## Selecting among crystals that contain aluminium by minimum direct gap

Which of 10 crystals that contain aluminium has a minimum direct gap of 1.8 eV, within 0.1 eV? To answer this, the candidates are calculated one at a time with revPBE in SIESTA 5.4.2.

The table below lists the mean nearest-neighbour distance of each candidate. These values come from earlier calculations.

```
candidate,structure,mean nearest-neighbour distance (Å)
Al6GaP7,R3m,2.3969
GaAlP2,P-4m2,2.3998
AlGa3O6,R3,1.9434
AlGaIn2O6,R3,1.9953
AlBiO3,P6_3/mmc,2.0011
AlSb,wurtzite,2.7155
AlGa5P6,Cm,2.4054
AlGa5As6,Cm,2.5150
Li2ScAlO4,P-3m1,1.8626
YScAlN3,I4mm,2.0798
```

Earlier results for crystals that contain aluminium show that those with a larger mean nearest-neighbour distance mostly have a smaller minimum direct gap. This guides the choice.

The search begins with AlBiO3, which gives 1.6 eV. This is too low. So the next candidate should have a smaller mean nearest-neighbour distance. It is AlGa3O6, with a mean nearest-neighbour distance of 1.9434 Å. It gives 2.9 eV. A straight line through the last two results puts the target at a mean nearest-neighbour distance of about 1.9922 Å. Of the candidates left, AlGaIn2O6 comes nearest, at 1.9953 Å. It gives 1.8 eV. That matches the target. No further crystal needs to be checked.